# Finding the biaxial strain in the (001) plane that gives TiAg (P4/nmm) a target volume per atom

This page tracks a search for the biaxial strain in the (001) plane that brings the volume per atom of TiAg (P4/nmm) to 16.67 Å³ within 0.04 Å³, with each run done in VASP at the PBEsol level. Runs are only possible at the following settings: -1.5, 0, +1.5 and +3 %.

Starting from 0 %, the result is 16.56 Å³. Our current value is too low. Physics points the way here: stretching a crystal usually gives it more volume. Following that, we moved to +1.5 % and obtained 16.76 Å³. The target of 16.67 Å³ lies between the results for 0 % and +1.5 %, two neighbouring settings, and neither is close enough to count. The search therefore ends with +1.5 % as the closest setting, at 16.76 Å³. Linear interpolation between the two results suggests the target would be reached at about +0.8 %.